## Locating the biaxial strain in the (001) plane that yields a desired volume per atom for In2Cu2SnSb (P-4m2)

This section locates the biaxial strain in the (001) plane at which the calculated volume per atom of In2Cu2SnSb (P-4m2) equals 22.6 Å³, within 0.1 Å³. All runs use PBEsol in VASP. No setting other than 0, +1.5, +3 and +4.5 % can be sampled.

Starting from 0 %, the calculation gives 21.4 Å³.

+3 % is chosen next because the value is too low and stretching a crystal usually gives it more volume. This run gives 22.3 Å³.

Drawing a straight line through the last two results points to about +4.0 %. The run at +4.5 %, closest to this, gives 22.6 Å³.

No further adjustment is required, as this result meets the tolerance.